A target lattice parameter a for W (bcc) and the share of W replaced by Ag that yields it

The task is to find the share of W replaced by Ag at which W (bcc) has a lattice parameter a of 3.226 Å. A deviation of 0.003 Å is allowed. Each run uses PBEsol in VASP 6.6.1. Settings in between cannot be run. The allowed settings are 0, 25, 50, 75 and 100 %.

At 0 %, the first run gives 3.156 Å.
The first run used the setting at one end of the range, and its result was too low. Only settings on one side of it are left. The next run uses 25 %. It gives 3.171 Å.
The direction was right, but the step was too small. The next run is at 50 %. The result is 3.176 Å.
The result moved toward the target and stopped short. The next setting is 100 %, further on. It yields 3.224 Å.
This value is close enough to the target. No further runs are needed.

Here are all of these runs in one table. The first row is the earliest run.

| share replaced (%) | a (Å) |
|---|---|
| 0 | 3.156 |
| 25 | 3.171 |
| 50 | 3.176 |
| 100 | 3.224 |